The question was at which biaxial strain in the (0001) plane the minimum direct gap of Li2TaNbO6 (R3) reaches 3.387 eV, to within 0.004 eV. I've tried to answer it with PBE calculations in SIESTA. The set-up only allows runs at 0, +0.75, +1.5 and +2.25 %, so I can't check any intermediate values.

At 0 %, the starting point, the result was 3.413 eV. The first run used a setting at one end of the range, and its result was too high. That leaves only the settings on one side, so I tried +1.5 % next, which gave 3.358 eV.

A linear estimate from the last two points puts the target at roughly +0.71 %, so the next run was at +0.75 %, the closest available setting, giving 3.386 eV. That falls within the tolerance, so no further runs were needed.